Objective: an elastic constant C12 of 46.4 GPa ± 6.0 GPa among 12 crystals of space group R-3m. Method: MACE-MPA-0 in MACE, one candidate per run.

Table of volumes per atom for all candidates, taken from earlier calculations:

```
candidate   volume per atom (Å³)
TiAl3Co3W                   13.2
Zn2SbBr                     23.5
KDyTe2                      36.2
AlInBi2                     29.0
Ga3InCd2O8                  12.5
Ti2V2WC5                     9.7
CoNiRu2                     12.6
Zr3Hf4N7                    11.9
Zn2AsBr                     21.1
HfNiSi4                     15.5
RbLi6BiO6                   11.5
GeSn4                       33.2
```

The choice of candidates follows a trend seen earlier for crystals of space group R-3m. Where the volume per atom is larger, the elastic constant C12 is mostly lower. The search begins with KDyTe2, for which the result is 15.7 GPa. This is too low, so a crystal with a smaller volume per atom is next: GeSn4, with 33.2 Å³. It gives 29.4 GPa. Fitting a straight line to the last two results gives a volume per atom near 29.5 Å³. AlInBi2, with 29.0 Å³, is closest among those left and returns 28.4 GPa. Against the rule of thumb, the result for AlInBi2 increased the distance to the target. Volume per atom does not account for everything, so further candidates are calculated. Since the result is below target, Zn2AsBr is chosen for its smaller volume per atom of 21.1 Å³. It gives 44.1 GPa. The search ends here with this crystal. Total: four runs.